Tuning the minimum optical phonon frequency of WGe2 (I4/mmm) by changing the pressure

Using PBEsol in VASP, we will search for the pressure at which the minimum optical phonon frequency of WGe2 (I4/mmm) comes to 174 cm⁻¹, allowing a deviation of 1 cm⁻¹. In this tutorial, the only settings we can run are 0, 1.5, 3 and 4.5 GPa.

To begin, a run at 0 GPa yields 171 cm⁻¹.

Because we started at an extreme setting and the result was too low, there is only one direction left to go. Next comes 1.5 GPa, which gives 174 cm⁻¹.

This result is close enough to the target of 174 cm⁻¹, and the search stops here after two runs.